We want to find the pressure at which the density of InAg3 (Cu3Au type) reaches 10.375 g/cm³, within 0.050 g/cm³. We answer this with calculations using PBEsol in VASP. Only the following settings are possible for the runs: 0, 2.5, 5 and 7.5 GPa.

The first result, at 0 GPa, is 10.261 g/cm³.

It is known that pressure raises the density. The current value is too low, so the next setting was 2.5 GPa. This run gave 10.502 g/cm³. Between 0 GPa and 2.5 GPa there is no other setting. The target of 10.375 g/cm³ lies between their results, but neither is within the tolerance. The closest is 0 GPa, with 10.261 g/cm³. A linear estimate gives about 1.2 GPa.